**Comparing crystals of four elements against a target reflectance at 589 nm**

The aim is to find, among 9 crystals of four elements, a crystal with a reflectance at 589 nm of 23.6 % within 0.7 %. Candidates are calculated one after another with r2SCAN in VASP 6.6.1.

Below, the band gap of each candidate is given as found in earlier calculations.

| candidate | band gap (eV) |
|---|---|
| Ga2TeSeS (Cc) | 2.24 |
| Ga2InAgS4 (I4/m) | 0.42 |
| ZnCdC2N4 (P-3m1) | 2.67 |
| CuSiPS (R3m) | 0.36 |
| ScAl2Ag3O6 (C2/m) | 1.98 |
| Na2AlBS4 (I-4) | 4.17 |
| Cu2HgGeTe4 (I-42m) | 0.00 |
| SrCaTi2O6 (P4/mmm) | 2.30 |
| ZrGe2SnO6 (P4/mmm) | 1.67 |

The choice here is guided by earlier results for crystals of four elements: a larger band gap mostly comes with a lower reflectance at 589 nm.

For ScAl2Ag3O6, the first candidate, the calculated reflectance at 589 nm is 18.3 %. This is too low, so a crystal with a smaller band gap is tried next: Ga2InAgS4, whose band gap is 0.42 eV. It gives 23.8 %. The result is close enough to 23.6 %, so this crystal is the one the search was looking for.